# Determination of the biaxial strain in the (001) plane at which ZnGa2Se4 (Ama2) attains a target volume per atom

The aim was to find the biaxial strain in the (001) plane for which the volume per atom of ZnGa2Se4 (Ama2) equals 23.392 Å³ to within 0.020 Å³. To this end, PBEsol calculations were run with Quantum ESPRESSO 7.5. Runs are available at -1, -0.5, 0, +0.5 and +1 % only.

A first calculation was made at 0 %, yielding 23.524 Å³. So far the result is too high. It is known that stretching a crystal usually gives it more volume. Accordingly, -0.5 % is chosen as the next setting, and 23.401 Å³ is obtained. The tolerance is met, and the search is concluded with two runs in total.